The question here is what biaxial strain in the (001) plane brings the strain normal to the plane of CsRbI8 (Pc) to −0.7 %, to within 0.1 %. Calculations with PBE in VASP answer it. The runs are limited to the following settings: -2, -1, +1 and +2 %.

Run 1 at −2 % comes out at 1.8 %. The value so far is too high. Since a crystal that is stretched in a plane usually gets thinner across it, the next run goes to +1 %, which gives −0.7 %. That is within the tolerance, so the search stops here.